# Selecting from crystals of 5 elements by longitudinal speed of sound

Our task is to find, among 10 crystals of 5 elements, a crystal with a longitudinal speed of sound of 5.48 km/s, within 0.10 km/s. Each candidate is calculated in turn with MACE-MPA-0+D3(BJ), using MACE 0.3.16. Before starting, we list the mean nearest-neighbour distance of each candidate, which is known from earlier calculations.

| candidate | structure | mean nearest-neighbour distance (Å) |
|---|---|---|
| Ba4Hf2TiSnO12 | I4/mmm | 2.21 |
| Zn2AlGa2InO8 | C2/m | 1.98 |
| Ag2HgSiTe3Se | Cm | 2.53 |
| HfSiGe2N4O2 | P1 | 1.76 |
| AlGa3In2Sb3As3 | Cm | 2.54 |
| LaTaSiGeO8 | I-4m2 | 1.79 |
| Hg2GeSnAs3P | P1 | 2.46 |
| Mg3ZnSiGeO8 | P3m1 | 1.81 |
| Cd2Bi2BrClO4 | Pm | 2.28 |
| YAl2Ga4InN8 | Cm | 1.95 |

For crystals of 5 elements, earlier results suggest that the mean nearest-neighbour distance and the longitudinal speed of sound tend to move in opposite directions: a larger mean nearest-neighbour distance mostly comes with a lower longitudinal speed of sound. This helps us choose among the candidates. Our first choice is Ag2HgSiTe3Se, for which we obtain 2.95 km/s. As the last result is too low, we pick YAl2Ga4InN8, whose mean nearest-neighbour distance of 1.95 Å is smaller, and find 6.82 km/s. The straight line through the two most recent results reaches the target at a mean nearest-neighbour distance of about 2.15 Å. Choosing the nearest remaining crystal, Ba4Hf2TiSnO12 with 2.21 Å, we find 6.25 km/s. This is too high, so a crystal with a larger mean nearest-neighbour distance is chosen next: Cd2Bi2BrClO4, with a mean nearest-neighbour distance of 2.28 Å. It gives 3.32 km/s. So the search comes to an end without finding the crystal. If the guiding rule holds, its mean nearest-neighbour distance ought to lie between 2.21 Å and 2.28 Å, and the results gathered so far agree with that, but no candidate we have not yet tried has a mean nearest-neighbour distance in this range. The closest value we obtained was 6.25 km/s, for Ba4Hf2TiSnO12.